# Picking out one of the crystals of space group P2_13 by its density

Here 9 crystals of space group P2_13 are screened for a density of 6.42 g/cm³, with a tolerance of 0.20 g/cm³, by calculating one candidate after the other with PET-OMat-S in UPET 0.3.1. The mean atomic mass, known beforehand for all candidates, is given in the table below.

```
candidate  mean atomic mass (u)
PdSbS                        87
PdSbTe                      119
PdSi                         67
PdSbSe                      102
GaFe                         63
RhSi                         65
RhSn                        111
MgPt                        110
AlCo                         43
```

For crystals of space group P2_13, earlier results show that the density is mostly higher where the mean atomic mass is higher, so the search follows that trend.

RhSn was calculated first and gives a density of 10.45 g/cm³.

As the result lies above the target, the search continues with AlCo, where the mean atomic mass is lower at 43 u, and obtains 5.88 g/cm³.

As the result lies below the target, the search continues with GaFe, where the mean atomic mass is higher at 63 u, and obtains 7.87 g/cm³.

Unfortunately this one ends without a hit. Every result so far, read together with the rule that steered the search, points to a mean atomic mass between 43 u and 63 u, and none of the candidates we haven't tried yet lies in that range. For the record, AlCo came closest to 6.42 g/cm³ with 5.88 g/cm³.